At which biaxial strain in the (0001) plane does the band gap of Ga8Se5S3 (P3m1) come to 1.01 eV, within 0.02 eV? We answer this with calculations using PBEsol+D3(BJ) in GPAW. Runs are possible only at -1, 0, +1 and +2 %, and the search therefore stays within this set.

We begin with a run at 0 %. It gives 0.94 eV. The result falls short of the target. We test +1 % to learn which way the value moves and get 0.82 eV. The last two runs define a line that meets the target at roughly -0.6 %. We take the nearest setting, -1 %, and get 1.02 eV. This lies within the tolerance, and the search ends after three runs.

All runs from this protocol appear below, in the order we carry them out.

| strain (%) | band gap (eV) |
|---|---|
| 0 | 0.94 |
| 1 | 0.82 |
| -1 | 1.02 |